The question here is which of the 9 crystals of space group P4/mmm comes to a longitudinal speed of sound of 6.123 km/s, to within 0.200 km/s. Calculations are done one candidate at a time, with PBEsol in VASP.

Previous calculations supply the volume per atom of each candidate, shown in the table that follows.

| candidate | volume per atom (Å³) |
|---|---|
| Y2ScAlO6 | 11.3 |
| CoRuSi2 | 11.4 |
| K2TaNbO6 | 12.7 |
| Co2RuSi3 | 11.1 |
| SrCuO2 | 13.0 |
| KNaH2 | 18.3 |
| Sr2TeSe | 33.2 |
| Al3Ni2Ru | 12.3 |
| CsSnI2Br | 44.0 |

Earlier work on crystals of space group P4/mmm suggests that their volumes per atom and longitudinal speeds of sound mostly move in opposite directions, a larger volume per atom going with a lower longitudinal speed of sound. That guided the selection here.

The first candidate is CsSnI2Br, with a longitudinal speed of sound of 2.643 km/s.

The value is below the target, so KNaH2 is chosen for its smaller volume per atom of 18.3 Å³. Its result is 5.007 km/s.

As the result falls short of the target, the next candidate has a smaller volume per atom. Co2RuSi3 (11.1 Å³) yields 6.912 km/s.

Draw a straight line through the last two results. It reaches the target near a volume per atom of 14.1 Å³. The closest remaining candidate is SrCuO2 (13.0 Å³), and it gives 6.079 km/s.

The result lies within the tolerance, which makes this the crystal being looked for.